The aim is to find, among 15 crystals that contain lead, a crystal whose minimum direct gap is 0.882 eV to within 0.100 eV. Candidates were calculated one after another using PBEsol in VASP.

The table below lists the mean atomic mass of each candidate, which is already known.

```
candidate   structure  mean atomic mass (u)
TaAlPb2O6        Pmm2                    72
ZrGe5Pb4          I-4                   128
ZrSiPb2O6        P4mm                    63
Sc2PbS4          Pnma                    61
Pb6Te3Se2S       P3m1                   151
CsPbBrCl2      P4/mmm                    98
PbSe        rock salt                   143
HfTi2Pb3O9      P-3m1                    69
MgZnPbS3         P3m1                    66
SnPb4TeS4         R3m                   120
Ge5PbC6          P3m1                    54
CdPb3Te4         R-3m                   156
ZrHf2Pb3O9       Amm2                    81
SrZr3Pb2O9       Amm2                    61
SnPbO3            R-3                    75
```

For crystals that contain lead, earlier results indicate that the minimum direct gap is mostly smaller where the mean atomic mass is higher. The choice of candidates follows this tendency.

For TaAlPb2O6, the first candidate, the calculated minimum direct gap is 1.467 eV.

To lower the result, a candidate with a higher mean atomic mass is needed. ZrHf2Pb3O9, at 81 u, gives 2.805 eV.

Contrary to the rule of thumb, the result for ZrHf2Pb3O9 moved away from the target, so the mean atomic mass is evidently not the only factor. The search continues. As the result exceeds the target, the search moves to a higher mean atomic mass. The next candidate, Pb6Te3Se2S (151 u), yields 0.898 eV.

This crystal meets the target within the tolerance and is the one sought.